To identify which of 13 films that contain selenium has an ionisation energy of 6.14 eV within 0.05 eV, we compute the ionisation energy of individual candidates sequentially with LDA in VASP. Earlier calculations provide the band gap for every candidate, as summarised in the following table.

| candidate | crystal structure | film | band gap (eV) |
|---|---|---|---|
| PbSe(110) | – | 9 Å, Pb at the surface | 0.90 |
| Hg2TeSe(11-20) | P3m1 | 6.6 Å | 1.00 |
| Bi2Se3(100) | Pnma | 5.8 Å | 0.88 |
| GaTlSe2(100) | I4/mcm | 15.6 Å | 0.40 |
| Zn3SeS2(100) | Imm2 | 5.7 Å | 2.03 |
| Sc2GeTe2Se2(100) | Imm2 | 5.6 Å | 0.48 |
| ZnCdSe2(11-20) | P3m1 | 6.1 Å | 1.90 |
| TaSeN(010) | P2_1/c | 5.7 Å | 0.41 |
| Mg2SeS(11-20) | R3m | 6.1 Å | 2.70 |
| CdHgSeS(11-20) | R3m | 6.3 Å | 1.05 |
| GeSe2(010) | Fdd2 | 15.5 Å | 1.31 |
| Zn5Se2S3(11-20) | R3m | 7.6 Å | 2.31 |
| Pb3TeSeS(11-20) | P3m1 | 6.4 Å | 0.41 |

For films that contain selenium, prior data suggest that the band gap and the ionisation energy rise together: a larger band gap mostly coincides with a higher ionisation energy. This relation is used to guide the search.

We begin with Pb3TeSeS(11-20), for which the ionisation energy comes out as 4.70 eV. The result being too low, the search proceeds to Zn5Se2S3(11-20), whose band gap of 2.31 eV is larger. It returns 6.08 eV. This result is too low, so a crystal with a larger band gap is chosen next: Mg2SeS(11-20), with a band gap of 2.70 eV. It gives 6.16 eV. This crystal is therefore the one sought, and the search ends after three runs.